A wanted band gap within a set of crystals of four elements

Among 12 crystals of four elements, we look for a band gap of 1.69 eV, within 0.10 eV. The band gap of each candidate is calculated in turn, with LDA in ABINIT 10.8.3. The crystal structures were relaxed beforehand with a different method, PBEsol. We do know one thing in advance: the mean atomic mass of each candidate, listed below.

| candidate | mean atomic mass (u) |
|---|---|
| K2TaSbO6 (Fm-3m) | 48 |
| BaCdPF (P4/nmm) | 75 |
| SrCaSn2O6 (Fm-3m) | 46 |
| Ca2AlSbO6 (Fm-3m) | 32 |
| Sr2AlSbO6 (Fm-3m) | 42 |
| Ga2BSbAs2 (I-4m2) | 70 |
| SiGeN2O (P2_1) | 29 |
| Ti2TaSiC2 (P3m1) | 55 |
| HfCrSiC (R3m) | 68 |
| NbMoCN (P3m1) | 54 |
| Ba2AlSbO6 (Fm-3m) | 52 |
| K2TaNbO6 (Fm-3m) | 45 |

We can use what is known about crystals of four elements. In earlier results, those with a higher mean atomic mass mostly had a smaller band gap, and we choose the next candidate accordingly.

1. We start with SrCaSn2O6. Its band gap is 1.39 eV.
2. Too low. We therefore choose Sr2AlSbO6, with a lower mean atomic mass of 42 u, and obtain 2.13 eV.
3. A straight line through the last two results puts the target at a mean atomic mass of about 44 u. Of the candidates left, K2TaNbO6 comes nearest, with 45 u, and it gives 1.76 eV.

That is within the tolerance, so this crystal is the one we wanted.